## Searching crystals that contain aluminium for a target effective hole mass

The goal is to find, among 9 crystals that contain aluminium, one with an effective hole mass of 1.3 mₑ ± 0.1 mₑ. Each candidate is calculated with LDA in SIESTA. Structure relaxation was done earlier, with PBE. The band gap of each candidate is known from earlier calculations:

| candidate | structure | band gap (eV) |
|---|---|---|
| Al3Ga2Sb4As | Imm2 | 0.4 |
| Sc2AlIn3N6 | Cm | 1.1 |
| Al2GaN3 | P3m1 | 3.1 |
| ScAl2GaO6 | R3 | 4.3 |
| AlGaInP3 | P3m1 | 0.9 |
| Al5AsP4 | I-4 | 1.4 |
| GaAlAs2 | R3m | 0.6 |
| AlGa2In3AsP5 | P1 | 0.6 |
| AlGa5P6 | Pm | 1.5 |

The choice of candidate follows a trend seen in earlier results for crystals that contain aluminium: a larger band gap mostly comes with a larger effective hole mass.

1. The first candidate is Al5AsP4, with an effective hole mass of 0.3 mₑ.
2. The value falls short. ScAl2GaO6, with a larger band gap of 4.3 eV, is tried next and gives 1.7 mₑ.
3. From a linear estimate, the target lies at a band gap of about 3.5 eV. Among the candidates left, Al2GaN3 is closest with 3.1 eV, giving 0.7 mₑ.

The search was aimed at 1.3 mₑ and is now closed without a result. Going by the results and the rule used to pick candidates, the band gap should lie between 3.1 eV and 4.3 eV. No untried candidate sits in that interval. The best approach came from ScAl2GaO6, with 1.7 mₑ.